### Finding a crystal with a given maximum atomic spin moment among crystals that contain tin

Which of 11 crystals that contain tin has a maximum atomic spin moment of 0.580 μB, within 0.100 μB? We calculated the maximum atomic spin moment one candidate at a time with PBEsol in ABINIT.

For each candidate the density of states near the Fermi level is already known from earlier calculations:

| candidate | DOS within 0.2 eV of the Fermi level (states/eV per atom) |
|---|---|
| Mn3SnC (Pm-3m) | 0.8 |
| VSiSnC (P3m1) | 0.6 |
| MnCoSn2O6 (R3) | 0.6 |
| VSnS4 (Cmmm) | 0.4 |
| Fe4Si3Sn (R3) | 0.9 |
| MnRh2Sn (Heusler) | 0.5 |
| MnNi2Sn (Heusler) | 0.7 |
| MnAg2Sn (Heusler) | 0.3 |
| CoSn (CsCl type) | 1.0 |
| Fe3Sn (Fm-3m) | 0.8 |
| VGe2Sn (P-4m2) | 0.7 |

In earlier results for crystals that contain tin, the maximum atomic spin moment was mostly smaller where the density of states near the Fermi level was higher. The search uses this as a guide. The first candidate is MnNi2Sn, whose maximum atomic spin moment comes out as 3.365 μB. The result exceeds the target, so the next choice was CoSn, with its higher density of states near the Fermi level of 1.0 states/eV per atom. It gives 0.638 μB. With this the target of 0.580 μB is met within the tolerance, and this crystal is the answer.